## Selecting from crystals of space group F-43m that contain lead by density

Among 10 crystals of space group F-43m that contain lead, a crystal with a density of 13.10 g/cm³, within 0.09 g/cm³, is sought. The candidates are calculated individually with MACE-MPA-0 in MACE.

Each candidate is listed below together with its known mean atomic mass.

| candidate | mean atomic mass (u) |
|---|---|
| HfNbSnPbO6 | 69 |
| MgAl4PbO8 | 33 |
| SrTiSnPbO6 | 56 |
| LaHfAlPbO6 | 65 |
| SrNbCrPbO6 | 54 |
| LaTiAlPbO6 | 52 |
| BaTiSnPbO6 | 61 |
| KBaNbPbO6 | 57 |
| Fe2PtPb | 128 |
| LaZrAlPbO6 | 56 |

Previous calculations on crystals of space group F-43m that contain lead show that a higher density is mostly found together with a higher mean atomic mass. The next candidate is chosen with this in mind.

1. The first candidate is LaHfAlPbO6, with a density of 8.52 g/cm³.
2. The value lies below the target. Moving to a higher mean atomic mass, the next choice is Fe2PtPb (mean atomic mass: 128 u), with the result 13.07 g/cm³.

This crystal therefore meets the requirement, and the search concludes after two runs.